For Ba3ZrTi2O9 (P4/mmm) we seek the biaxial strain in the (001) plane that brings its density to 6.460 g/cm³, allowing a tolerance of 0.020 g/cm³. The calculations are run with PET-OMAD-S in UPET. It should be borne in mind that the computations are limited to -3.6, -2.4, -1.2 and 0 %.

At 0 % the calculation gives 6.192 g/cm³. As the current value is too low and stretching a crystal usually lowers its density, the search moves to -1.2 %. This gives 6.295 g/cm³. From a linear estimate, about -3.1 % should hit the target. The closest available setting is -3.6 %, and its result is 6.502 g/cm³. The target lies between the results at -3.6 % and -1.2 %, so the next run is at -2.4 %, between the two. It gives 6.398 g/cm³. The search therefore ends without a setting that satisfies the tolerance. Settings -3.6 % and -2.4 % are neighbours and their results bracket 6.460 g/cm³, yet both miss it by too much. The best we can offer is -3.6 %, with 6.502 g/cm³, and a linear estimate puts the target at about -3.1 %.